CoNiSi2 (Pmn2_1): adjusting biaxial strain in the (001) plane to obtain a required mean nearest-neighbour distance

For CoNiSi2 (Pmn2_1), the question is which biaxial strain in the (001) plane yields a mean nearest-neighbour distance of 2.2485 Å, within 0.0010 Å. The answer is sought through PBEsol calculations performed with VASP 6.6.1. Only the settings -1, 0, +1 and +2 % are accessible to the calculations.

Starting at 0 %, the value obtained is 2.2558 Å.

At this stage the result is too high. It is known that stretching a crystal usually moves its atoms apart. The search therefore moves to -1 %, where the value is 2.2484 Å.

The target of 2.2485 Å is met at -1 %, with 2.2484 Å. The search took two runs.

By interpolation, a value of precisely 2.2485 Å corresponds to roughly -0.99 %.